Objective: the biaxial strain in the (0001) plane at which ZnS (P3m1) has an in-plane stress of −1.3 GPa, to within 0.3 GPa. Method: Stillinger-Weber as implemented in LAMMPS. Calculations are available only at the following settings: -2.4, -1.2, +1.2 and +2.4 %.

The first run, at +1.2 %, gives 1.1 GPa. It is known that more stretching needs more tensile stress. As the value so far is too high, the search moves to −1.2 %, which gives −1.5 GPa. With this result inside the tolerance, the search concludes after two runs. The interpolated setting for exactly −1.3 GPa is about −1.02 %.